Using Quantum ESPRESSO 7.5 and PBE, the formation energy of 13 crystals that contain aluminium is calculated one candidate at a time until a value of 0.30 eV/atom within 0.05 eV/atom is found. For each candidate, the mean nearest-neighbour distance has been obtained in earlier calculations. The values are as follows.

```
candidate	mean nearest-neighbour distance (Å)
AlGa2InAs2N2 (Pm)	2.113
TiAlCoCu (Pmmm)	2.526
AlPt2O4 (spinel)	1.938
Al2In4P3N3 (Cm)	2.143
AlIn (P4/mmm)	3.116
AlCu5 (P2/m)	2.564
Al3B5C (Amm2)	1.913
Al2In2BN5 (R3m)	1.845
AlGaCu2O4 (P2/m)	1.898
Ti3Al2Cu (P2/m)	2.709
AlWN2 (Imm2)	2.136
AlInAs2N4 (P3m1)	2.019
AlB5N6 (R3)	1.597
```

Among crystals that contain aluminium, a larger mean nearest-neighbour distance has mostly gone with a higher formation energy in earlier results. The choice of candidate is guided by this.

The formation energy of Al3B5C, taken first, comes out as 0.12 eV/atom. As the last value lies below the target, AlInAs2N4, with a larger mean nearest-neighbour distance of 2.019 Å, follows. It yields 0.28 eV/atom. The crystal sought is thereby found, and no further candidates are examined.